Tuning the mean nearest-neighbour distance of ZnS (zinc blende) by biaxial strain in the (001) plane

At what biaxial strain in the (001) plane does the mean nearest-neighbour distance of ZnS (zinc blende) reach 2.3641 Å, within 0.0010 Å? Calculations with MACE-MPA-0 in MACE 0.3.16 were used to find out. Calculations are available only at the following settings: -2, -1, 0, +1 and +2 %.

The search begins at 0 %, which gives 2.3589 Å. The value so far is too low. Since stretching a crystal usually moves its atoms apart, the next setting to try is +2 %, which gives 2.3707 Å.

From the last two runs, a linear estimate places the target at about +0.9 %. At +1 %, the closest available setting, the result is 2.3647 Å. This is within the tolerance of the target, so the search stops here after three runs.